Finding a target phonon-limited resistivity at 300 K among crystals of space group P4/mmm

Starting from 16 crystals of space group P4/mmm, candidates were calculated one by one with PBEsol in the unnamed plane-wave code to find one with a phonon-limited resistivity at 300 K of 6 μΩ cm, within 1 μΩ cm.

Earlier calculations had already given the Fermi velocity for every candidate, as shown in the following table.

```
candidate	mean Fermi velocity (×10⁵ m/s)
Ru2WMo	5.254
Ta3Nb	5.197
Ta3Mo	5.482
ZrTiC2	4.830
V3W	3.975
Al2PtMo	3.607
NbCo2Rh	3.153
TiIr2W	4.206
ZrTaB2	7.700
NbAlMo2	3.614
HfTiC2	5.176
InAu2Pd	6.830
Cu2RuMo	3.550
NbGaCo2	3.907
NbPtRh2	3.802
AlIr2W	7.936
```

Earlier results for crystals of space group P4/mmm showed that those with a higher Fermi velocity mostly had a lower phonon-limited resistivity at 300 K. This guided the choice of candidates. Ta3Mo was taken as the first candidate. Its phonon-limited resistivity at 300 K was 11 μΩ cm. Since the value was too high, InAu2Pd was calculated next, as its Fermi velocity of 6.830 ×10⁵ m/s was higher. The result was 13 μΩ cm. Contrary to the rule of thumb, InAu2Pd took the value further from the target. The Fermi velocity alone did not decide the outcome, and the search went on. Being too high, this pointed to a crystal with a higher Fermi velocity. The choice was AlIr2W, with 7.936 ×10⁵ m/s, and it gave 6 μΩ cm. After three runs, AlIr2W gave 6 μΩ cm, which met the target.